At which strain along [100] under uniaxial stress does the mean nearest-neighbour distance of Sc2Al2InN5 (Immm) reach 2.1204 Å, within 0.0030 Å? I ran r2SCAN calculations in VASP to find out. The settings we could run are -3, -1.5, 0, +1.5 and +3 %. Nothing in between was computed.

At +1.5 % the result is 2.1349 Å.

Stretching a crystal usually moves its atoms apart. Given that the value is too high, 0 % is the sensible next setting, and it gives 2.1223 Å. That is within the tolerance, so the search stops here.